Finding a wanted ionisation energy among films with (001) faces that contain nitrogen

Which of 10 films with (001) faces that contain nitrogen has an ionisation energy of 4.698 eV, within 0.070 eV? You calculate the ionisation energy for one candidate at a time with PBE in Quantum ESPRESSO.

For each candidate we already know the mean nearest-neighbour distance from previous calculations, as the table shows.

```
candidate     crystal structure    film  mean nearest-neighbour distance (Å)
Sc2InN3(001)               Immm  14.5 Å                                 2.19
Nb3N5(001)                 Cmcm  10.3 Å                                 1.95
Sc4InN5(001)               I4/m   9.1 Å                                 2.21
LuN(001)              rock salt   4.7 Å                                 2.21
Sc2AlN3(001)             I4/mmm   6.5 Å                                 2.06
TaNO(001)                  C2/m   6.4 Å                                 1.94
ScN(001)              rock salt  13.5 Å                                 2.21
YN(001)               rock salt  12.3 Å                                 2.38
MgTiN2(001)                Pnma   3.6 Å                                 1.90
Sc5PN4(001)                I4/m   4.8 Å                                 2.16
```

Among films with (001) faces that contain nitrogen, those with a larger mean nearest-neighbour distance mostly have a lower ionisation energy in earlier results, and this guides our choice.

For YN(001), the first candidate, you obtain 3.206 eV. Since the value falls short of the target, Sc5PN4(001) comes next, with a smaller mean nearest-neighbour distance of 2.16 Å. It gives 4.244 eV. A linear estimate from the last two results points to a mean nearest-neighbour distance near 2.06 Å. The closest remaining candidate is Sc2AlN3(001) (2.06 Å), which yields 3.027 eV. With Sc2AlN3(001), the value moves the wrong way. The mean nearest-neighbour distance does not tell the whole story, so you keep searching. To raise the value, you take MgTiN2(001), with a smaller mean nearest-neighbour distance (1.90 Å), and obtain 4.657 eV. With 4.657 eV, MgTiN2(001) is close enough to 4.698 eV, and you stop after four runs.